This record addresses the following question: at which pressure does the shortest interatomic distance of Ce (fcc) reach 3.283 Å, within 0.004 Å? The answer is determined by calculations with r2SCAN in the unnamed code. Calculations are available only at the following settings: -2, -1, 0, 0.3, 0.7, 1.5, 5, 7.5 and 10 GPa.

At 0 GPa, the initial calculation yields 3.298 Å.
As pressure usually brings the atoms closer together, and the value obtained so far was too high, the search continued with 1.5 GPa. The result was 3.263 Å.
A linear estimate from the last two results places the target near 0.64 GPa. The closest setting, 0.7 GPa, gives 3.281 Å.
As the result falls within the tolerance, the search is complete.